Adjustment of pressure to reach a prescribed density for HfMoO5 (C2)

At which pressure does the density of HfMoO5 (C2) come to 7.38 g/cm³, within 0.02 g/cm³? This is answered by PBEsol calculations carried out in VASP. Calculations can be carried out only at 0, 2, 4 and 8 GPa.

A first run is made at 0 GPa, giving 6.92 g/cm³.

It is known that pressure raises the density. With the current value too low, 2 GPa was therefore chosen next, and 7.05 g/cm³ was obtained.

A linear estimate from the last two runs puts the target near 7.1 GPa. At 8 GPa, the closest setting available, 7.39 g/cm³ is obtained.

This is within the tolerance, and the search ends.